The task: among 8 crystals of three elements, find a crystal with an effective hole mass of 0.106 mₑ, within 0.020 mₑ. SIESTA 5.4.2 with PBEsol+D3(BJ) calculates one candidate after another. Before these calculations, the crystal structures were relaxed with PBEsol. The following table collects the minimum direct gap of the candidates, as earlier calculations give it.

| candidate | minimum direct gap (eV) |
|---|---|
| MgZn6O7 (R3m) | 0.989 |
| Al5InN6 (Cm) | 2.607 |
| La4S3O3 (P2/m) | 1.170 |
| NaGaTe2 (I-42d) | 1.494 |
| Ga2BP3 (Imm2) | 1.069 |
| Mg2Zn3O5 (Cm) | 1.629 |
| Cd4HgS5 (P3m1) | 0.729 |
| GaAgTe2 (I-42d) | 0.379 |

Among crystals of three elements, a larger minimum direct gap mostly goes with a larger effective hole mass, as earlier results show. The search uses this to choose its candidates.

The first candidate, MgZn6O7, gives 0.558 mₑ. A smaller minimum direct gap should bring the value down, so we try GaAgTe2 (0.379 eV) and find 0.098 mₑ. With this result, the search has found the crystal it needs.